I look for a density of 4.454 g/cm³, within 0.200 g/cm³, among 12 crystals that contain titanium. The calculations are done with MS2 in VASP 6.6.1, one crystal at a time. What I have to start with is the mean atomic mass of each candidate, listed below.

| candidate | structure | mean atomic mass (u) |
|---|---|---|
| TiAl3Ni2 | P4/mmm | 41.03 |
| TiTaNbCo9 | P4mm | 71.01 |
| PbTiO3 | P4mm | 60.61 |
| ZrTiSi4 | F222 | 41.91 |
| Mg4HfTiS8 | P222_1 | 41.43 |
| TiNbRu2 | P4/mmm | 85.73 |
| Ti2WCN2 | P3m1 | 53.27 |
| TiMo3N4 | P-6m2 | 48.97 |
| TiNbSiC | R3m | 45.22 |
| TiO | P-62m | 31.93 |
| TiNb3H8 | Pm-3m | 27.89 |
| ZrTi3O8 | P-42m | 30.23 |

Among crystals that contain titanium, a higher mean atomic mass has mostly gone with a higher density in earlier results, so I let that steer the search.

My first choice is Mg4HfTiS8, with a result of 3.327 g/cm³. Since the value lies below the target, I choose a crystal with a higher mean atomic mass. This is TiMo3N4 (48.97 u), which gives 8.223 g/cm³. A linear estimate from the last two runs gives a mean atomic mass of about 43.17 u. The closest candidate still available is ZrTiSi4, at 41.91 u, and it comes out at 4.559 g/cm³. This is close enough to the target of 4.454 g/cm³, so I stop here with this crystal after three runs.